### A target effective hole mass among crystals of three elements

One at a time, 11 crystals of three elements are calculated with PBE in VASP 6.6.1 until one has an effective hole mass of 0.290 mₑ, within 0.070 mₑ. The band gap of every candidate is already known from earlier calculations. The values are these.

| candidate | band gap (eV) |
|---|---|
| Ga3AsP2 (P3m1) | 0.9 |
| Ge2SnS3 (Cm) | 0.9 |
| Cu2BrCl (P3m1) | 0.5 |
| MgZn5Se6 (Cm) | 1.3 |
| AlBiO3 (R-3c) | 2.5 |
| Zn4CdTe5 (I-4m2) | 0.9 |
| ZrSiO4 (P2_12_12) | 3.1 |
| YScO3 (P2/m) | 3.5 |
| Hf2SiN4 (Cc) | 2.3 |
| Al3AsP2 (Cc) | 1.5 |
| Ti3SiO8 (C2/m) | 1.5 |

Earlier results suggest a rule for crystals of three elements. Those with a larger band gap mostly show a larger effective hole mass, and the next candidate is picked accordingly.

1. The search starts with Ga3AsP2, whose effective hole mass comes out at 0.147 mₑ.
2. Since the value is too low, MgZn5Se6 is chosen for its larger band gap of 1.3 eV. Its result is 0.306 mₑ.

The crystal matches the target of 0.290 mₑ, so no further crystals need checking.